The aim is to find, among 11 crystals with the rock-salt structure that contain arsenic, one with a density of 7.606 g/cm³, within a tolerance of 0.100 g/cm³. The calculations use SevenNet-l3i5 in SevenNet 0.13.0 and are done one candidate at a time. Each candidate's mean atomic mass is known in advance and appears in the table below.

\begin{tabular}{lr}
\hline
candidate & mean atomic mass (u) \\
\hline
TbAs & 117 \\
LaAs & 107 \\
DyAs & 119 \\
ZrAs & 83 \\
InAs & 95 \\
HoAs & 120 \\
ScAs & 60 \\
YAs & 82 \\
AsTe & 101 \\
NbAs & 84 \\
GdAs & 116 \\
\hline
\end{tabular}

For crystals with the rock-salt structure that contain arsenic, earlier results suggest that a higher mean atomic mass usually comes with a higher density, and the search follows this.

The search begins with HoAs, and the result is 8.160 g/cm³.

The value is too high, which points to a lower mean atomic mass. The next choice, LaAs at 107 u, yields 5.994 g/cm³.

A straight line through the last two results puts the target at a mean atomic mass of about 117 u. Of the remaining candidates, TbAs comes nearest (117 u), and it gives 7.744 g/cm³.

A linear estimate from the last two results points to a mean atomic mass of about 116 u. The closest candidate left is GdAs, at 116 u. It gives 7.538 g/cm³.

The search therefore ends with this crystal.